Tuning the mean nearest-neighbour distance of AlCu (C2/m) through the strain along [001] under uniaxial stress

Which strain along [001] under uniaxial stress gives AlCu (C2/m) a mean nearest-neighbour distance of 2.4368 Å? We accept any result within 0.0006 Å. To find out, we run LDA calculations in VASP 6.6.1. Keep in mind that only a few settings are available. They are 0, +1.5, +3 and +4.5 %.

Our starting point is 0 %. There the calculation gives 2.4235 Å. The current value is too low. Here the physics helps, since stretching a crystal usually moves its atoms apart. The next setting is therefore +1.5 %. It gives 2.4317 Å.

A straight line through the two latest points crosses the target at roughly +2.4 %. So we go to +3 %, the nearest setting. This gives 2.4338 Å. Draw a straight line through the last two runs. It reaches the target at about +5.1 %. The nearest available setting is +4.5 %, which gives 2.4365 Å. That is what we wanted. The target of 2.4368 Å is reached within the tolerance, and the search ends after four runs.